The search covers 9 crystals of space group Pm and seeks an effective hole mass of 1.6 mₑ, within 0.1 mₑ. Each step is one r2SCAN calculation in VASP. The crystal structures were relaxed beforehand with rev-vdW-DF2.

From earlier calculations, the candidates have the following minimum direct gaps:

```
candidate    minimum direct gap (eV)
Ge4Te3S                         0.39
Ge8Te3Se4S                      0.57
Mg2CdSn5O8                      1.26
HfPtSe2S2                       0.91
W2Mo2Te7S                       0.86
WMo3Te5S3                       1.04
Mg2CdSn5Se8                     0.93
Ge4TeSe2S                       0.83
Sn2Pb2Te3Se                     0.68
```

The choice uses a trend from earlier results for crystals of space group Pm: where the minimum direct gap is larger, the effective hole mass is mostly larger. For Ge4TeSe2S, the first candidate, the effective hole mass is 0.5 mₑ. Since the value is too low, the next candidate has a larger minimum direct gap: Mg2CdSn5O8, with 1.26 eV. Result: 1.6 mₑ. This matches the target of 1.6 mₑ, so this crystal is the one sought. The search ends after two runs.